**Finding a crystal with a given maximum zone-centre phonon frequency without LO shift among crystals that contain tin**

For 12 crystals that contain tin, the aim was to find one with a maximum zone-centre phonon frequency without LO shift of 833.01 cm⁻¹, within 30.00 cm⁻¹. The maximum zone-centre phonon frequency without LO shift was obtained one candidate at a time, with MACE-MPA-0 in MACE. For each candidate, the mean atomic mass, which was known beforehand, is given in the following table.

```
candidate   structure  mean atomic mass (u)
TiSiSn2O8         P-1                 36.78
Zn2Hg2SnS5       Imm2                 81.09
SiSnSb2        P4/mmm                 97.58
Mg4SiSnO8        P2/m                 26.57
Ni2AgSn       Heusler                 85.99
Nb3Ge4Sn         Pmm2                 85.99
Zr2GeSnO8       P-4m2                 41.81
CaCdSn6S8       P-42m                 70.08
AuSn        NiAs type                157.84
Al2SnO5          Cmcm                 31.58
Sr3Ru2SnO9     P4/mmm                 48.51
SrSn2PbO6       Fm-3m                 62.82
```

Among crystals that contain tin, earlier results indicate that the maximum zone-centre phonon frequency without LO shift is mostly lower where the mean atomic mass is higher. This served as a guide in the search.

A value of 736.90 cm⁻¹ was obtained for SrSn2PbO6, the first candidate. Too low, so the search moved to a lower mean atomic mass, choosing Sr3Ru2SnO9 at 48.51 u. It gave 734.91 cm⁻¹. Against the rule of thumb, Sr3Ru2SnO9 took the result further from the target. Evidently the mean atomic mass is not the only thing that matters, and the search went on. To bring the result up, TiSiSn2O8 was taken next, as its mean atomic mass of 36.78 u is lower. It gave 781.15 cm⁻¹. To bring the result up, Al2SnO5 was taken next, as its mean atomic mass of 31.58 u is lower. It gave 819.42 cm⁻¹. A value of 819.42 cm⁻¹ was obtained for Al2SnO5, which meets the target of 833.01 cm⁻¹. Four runs were needed in all.